# Search over strain along [100] under uniaxial stress for a target band gap of TaFeO4 (I-4m2)

Calculations with PBEsol in VASP were used to find at which strain along [100] under uniaxial stress the band gap of TaFeO4 (I-4m2) came to 0.95 eV, within 0.01 eV. The settings open to the runs were limited to -1.6, -0.8, 0, +0.8 and +1.6 %.

A first run was made at +1.6 %, giving 1.02 eV. Starting from an extreme setting gave a value that was too high. With every remaining setting on one side, +0.8 % was tried next, and the result was 1.01 eV. Still short of the target, the search went further in the same direction, to -0.8 %. The value there was 0.95 eV. This met the target within the tolerance. In all, three runs were made.